For KScHf2O6 (Amm2), the pressure is changed until the lattice parameter c is 5.79 Å, within 0.01 Å. All runs are done with PET-MAD-S 1.6 in UPET 0.3.1. Only the values 0, 5, 10 and 15 GPa can be sampled in the calculations.

At 0 GPa, the first run gives 5.96 Å.

The last value was too high. It is known that pressure usually shortens the lattice parameters. This points to 5 GPa as the next setting. The run gave 5.87 Å.

From a straight line through the last two points, the target lies at about 9.4 GPa. The run at 10 GPa gives 5.79 Å.

The result is within the tolerance, so the search stops. In total we made three runs.